Mean nearest-neighbour distance of YRh3C (Pm-3m) as a function of strain along [111] under uniaxial stress

The aim is to find the strain along [111] under uniaxial stress for which YRh3C (Pm-3m) has a mean nearest-neighbour distance of 2.2375 Å, with a tolerance of 0.0001 Å. Each run is a calculation with PBEsol in GPAW. Keep in mind that runs exist for -1.5, 0, +1.5 and +3 % only.

The search begins with a run at 0 %. The result is 2.2372 Å.

We know that stretching a crystal usually moves its atoms apart. With the value too low, the next run uses +1.5 % and gives 2.2375 Å. This is within the tolerance, so the search stops here.